Here is the search for a density of 3.89 g/cm³, within 0.10 g/cm³, among 9 crystals that contain magnesium. Each candidate was calculated in turn with r2SCAN+rVV10 in VASP. The mean atomic mass was already known for every candidate, as listed below.

```
candidate   structure  mean atomic mass (u)
La2MgO4        I4/mmm                 52.30
MgSn3O4          P4mm                 55.55
MgPd3      Cu3Au type                 85.89
MgGeSn2N4          C2                 48.80
Mg2AsPSe6          R3                 62.83
Mg4HfN4         P-43m                 36.86
Mg4CdO5         I-4m2                 28.96
MgPbTeSe         P3m1                109.52
Mg8Se5S3       I4/mmm                 42.84
```

Among crystals that contain magnesium, a higher mean atomic mass has mostly gone with a higher density in earlier results. That steered which candidate I picked next.

Mg4HfN4 came first and gave 4.76 g/cm³.

With the result too high, Mg4CdO5 came next because of its lower mean atomic mass (28.96 u). It gave 3.83 g/cm³.

That puts it within the tolerance, so I stopped the search with this crystal.